### Locating a prescribed elastic constant C33 among crystals that contain indium

A search was undertaken among 14 crystals that contain indium for an elastic constant C33 of 340.09 GPa, within 9.00 GPa. Candidates are treated individually, with PBEsol in the unnamed code.

Earlier calculations provide the mean nearest-neighbour distance for every candidate, as set out in the following table.

| candidate | structure | mean nearest-neighbour distance (Å) |
|---|---|---|
| Zn2AlInO5 | P6_3/mmc | 1.9473 |
| Ga2InP3 | P6_3mc | 2.3860 |
| Al2In3P5 | R3m | 2.4431 |
| In2CuRh | P4/mmm | 2.7666 |
| InCuO2 | R-3m | 1.9101 |
| LaIn2N3 | P-3m1 | 2.4074 |
| KMg2InS4 | I-42m | 2.5288 |
| AlInO3 | R-3c | 1.9429 |
| Mg3In2 | R-3m | 3.0089 |
| AlIn2Sb2P | P3m1 | 2.5890 |
| AlIn2Sb2As | P3m1 | 2.6790 |
| Ti4InSnC2 | P-6m2 | 2.3256 |
| In2Ni2Au | P3m1 | 2.5605 |
| InAu2PdSb | P3m1 | 2.7489 |

Among crystals that contain indium, earlier results indicate that a larger mean nearest-neighbour distance mostly goes with a lower elastic constant C33. The selection of candidates is guided accordingly.

1. The first candidate is AlInO3, whose elastic constant C33 comes out as 301.97 GPa.
2. The last result is too low, so a crystal with a smaller mean nearest-neighbour distance was taken next: InCuO2, with a mean nearest-neighbour distance of 1.9101 Å. It gave 337.86 GPa.

As this agrees with the target of 340.09 GPa, the crystal in question is the one sought, found after two runs.